## Dependence of the minimum direct gap of Al2CdSe4 (I-4) on biaxial strain in the (001) plane

For Al2CdSe4 (I-4), the biaxial strain in the (001) plane is sought that gives a minimum direct gap of 2.549 eV, with a tolerance of 0.007 eV. All runs use r2SCAN in VASP. The available settings are limited to -0.8, 0, +0.8 and +1.6 %, and each run uses one of these.

An initial run at 0 % returns 2.664 eV. This is too high. As the direction is not yet known, a second run is made at +0.8 %, giving 2.623 eV. Drawing a straight line through the two latest results puts the target near +2.24 %, so the next run is at +1.6 %. It gives 2.550 eV. That lies within the tolerance, and no further runs are needed.